# Matching a wanted effective electron mass among crystals of space group P1

To find which of 10 crystals of space group P1 reaches an effective electron mass of 0.079 mₑ, to within 0.004 mₑ, the candidates go through HSE06 calculations in the unnamed plane-wave code one at a time. The table shows the band gap for every candidate, taken from earlier calculations.

\begin{tabular}{lr}
\hline
candidate & band gap (eV) \\
\hline
Zn2HgSe3 & 0.97 \\
In4Cu4TeSe3S4 & 0.55 \\
GaAg2BSe3S & 2.11 \\
GaAg2BSeS3 & 2.55 \\
AlInCu2SeS3 & 1.93 \\
Zn2HgTe3 & 0.67 \\
InCuTeS & 0.47 \\
Zn2HgS3 & 1.64 \\
ZnGa2CdCu2S6 & 1.65 \\
ZnCu2GeTeSe3 & 1.07 \\
\hline
\end{tabular}

Earlier results for crystals of space group P1 show that those with a larger band gap mostly have a larger effective electron mass. This guides the choice of the next candidate.

1. For GaAg2BSeS3, the first candidate, the result is 0.201 mₑ.
2. Since the result is too high, the search turns to Zn2HgTe3, whose band gap is smaller at 0.67 eV. Its result is 0.078 mₑ.

After two runs, Zn2HgTe3 delivers 0.078 mₑ, which meets the target of 0.079 mₑ.